Which pressure gives Si2N2O (Cmc2_1) a minimum direct gap of 5.2 eV, within 0.1 eV? To find out, we ran PBEsol calculations in VASP 6.6.1 at several settings. The calculations are restricted to the following settings: 0, 4, 8 and 16 GPa.

We begin at 0 GPa, which yields 4.9 eV. Since the value from the first run is too low and that run already used the end of the range, every remaining candidate lies on one side. The next candidate, 4 GPa, gives 5.2 eV. Since this matches the target of 5.2 eV within the tolerance, no further runs are needed.